Goal: an elastic constant C11 of 96.4 GPa (tolerance 10.0 GPa) among 8 crystals of space group P-3m1. Method: MACE-MPA-0 in MACE 0.3.16, one candidate per run.

Earlier calculations provide the mean nearest-neighbour distance for all candidates. I list them here.

\begin{tabular}{lr}
\hline
candidate & mean nearest-neighbour distance (Å) \\
\hline
LuGa2InO6 & 2.008 \\
Nb3CO2 & 2.217 \\
NiAuBi2 & 2.761 \\
Co2RuSi6 & 2.327 \\
SrSi2Sn2 & 2.820 \\
LaScAl2O6 & 1.945 \\
Nb2SiN3 & 2.081 \\
HfAu2PbO4 & 2.102 \\
\hline
\end{tabular}

For crystals of space group P-3m1, earlier results show that a larger mean nearest-neighbour distance mostly goes with a lower elastic constant C11, and I choose the next candidate on that basis.

1. I began with Nb3CO2, whose elastic constant C11 I calculated as 352.8 GPa.
2. The result is above the target. Next came SrSi2Sn2, with a larger mean nearest-neighbour distance of 2.820 Å, which gave 57.2 GPa.
3. The two latest results, joined by a straight line, point to a mean nearest-neighbour distance of roughly 2.740 Å. I chose NiAuBi2, whose mean nearest-neighbour distance of 2.761 Å is closest, and got 112.6 GPa.

None of the candidates met the target of 96.4 GPa. From the search rule and the results of three runs, I expect the wanted crystal to have a mean nearest-neighbour distance between 2.761 Å and 2.820 Å. No untried candidate lies in that interval. My closest result is 112.6 GPa, for NiAuBi2.